The aim is a volume per atom of 12.80 Å³ for YSc2InN4 (I4/mmm), within 0.02 Å³. The strain along [110] under uniaxial stress required is searched for with PBE in VASP. No settings other than -4.5, -3, -1.5 and 0 % were considered in the runs.

Starting at −3 %, a value of 12.59 Å³ is obtained. It is known that stretching a crystal usually gives it more volume. As the current value is too low, 0 % is run next and gives 12.80 Å³. This result lies within the tolerance, so no further runs are made.